The refractive index of 11 crystals that contain bromine is calculated one candidate at a time, with PBEsol in the unnamed plane-wave code, until one reaches 2.4 within 0.1. For each candidate, the band gap from earlier calculations is:

| candidate | structure | band gap (eV) |
|---|---|---|
| Ac2PH2Br | P-3m1 | 1.3 |
| KBr | rock salt | 4.3 |
| Li4BrCl3 | Pm-3m | 5.9 |
| Rb4Br3Cl | Im-3m | 4.2 |
| Au4Br3Cl | Imm2 | 1.6 |
| LaScBr4Cl2 | Pm | 2.3 |
| Ac4BrCl3O4 | I4mm | 4.2 |
| Cs3RbPb4Br12 | Pm | 2.7 |
| AcBrO | P4/nmm | 3.9 |
| Au2BrCl | I4_1md | 1.5 |
| LaBr3 | P6_3/m | 3.1 |

Among crystals that contain bromine, those with a larger band gap have mostly had a lower refractive index in earlier results, and the search uses this.

LaScBr4Cl2 is calculated first and gives 2.1. The result lies below the target, so Ac2PH2Br is tried next, as its band gap is smaller (1.3 eV). It gives 2.8. Drawing a straight line through the two most recent results points to a band gap of roughly 1.9 eV. Among the candidates left, Au4Br3Cl lies closest, at 1.6 eV, and its calculation returned 2.4. This is within the tolerance, and the search stops at this crystal after three runs.